Searching crystals that contain nitrogen for a target mean nearest-neighbour distance

Among 12 crystals that contain nitrogen, I looked for one with a mean nearest-neighbour distance of 2.039 Å, within 0.020 Å. I calculated the mean nearest-neighbour distance with MACE-MPA-0+D3(BJ) in MACE, one candidate at a time. The mean atomic mass of each candidate was already known. I list it below.

```
candidate        mean atomic mass (u)
NaN3 (R-3m)                      16.3
Al3InN4 (Pmmm)                   31.5
NaGeNO (Pca2_1)                  31.4
Y6ZnSiN8 (Pm)                    46.2
Zr5SiN8 (R-3m)                   42.6
GaBAsN (P-6m2)                   42.4
TaCuN2 (R-3m)                    68.1
Y2InN3 (Immm)                    55.8
AlGa2BN4 (Pmm2)                  29.2
Sn3N4 (Fd-3m)                    58.9
B4AsN3 (P-6m2)                   20.0
MgGeN2 (P3m1)                    31.2
```

The choice of candidates follows earlier results for crystals that contain nitrogen: there, those whose mean atomic mass is higher mostly have a mean nearest-neighbour distance that is larger as well.

I calculated Y6ZnSiN8 first. The result was 2.121 Å. The value lies above the target, so I went on to GaBAsN, whose mean atomic mass is lower (42.4 u). It gave 1.886 Å. Following a straight line through the last two results leads to a mean atomic mass of about 44.9 u. I ran Zr5SiN8, the nearest remaining candidate at 42.6 u, and obtained 2.033 Å. With this result within the tolerance, the search is over after three runs, and this is the crystal I was after.